Question: what pressure gives Zn2Cd4TeS5 (P3m1) a lattice parameter c of 20.0131 Å, within 0.0100 Å? The runs below use Stillinger-Weber as implemented in LAMMPS. I can run calculations only at the following settings: 0, 0.5, 1 and 2 GPa.

I start at 0 GPa and obtain 20.0667 Å. My current result is too high, and pressure usually shortens the lattice parameters. I therefore chose 0.5 GPa and obtained 20.0156 Å. This result lies within the tolerance of the target, and I stop after two runs.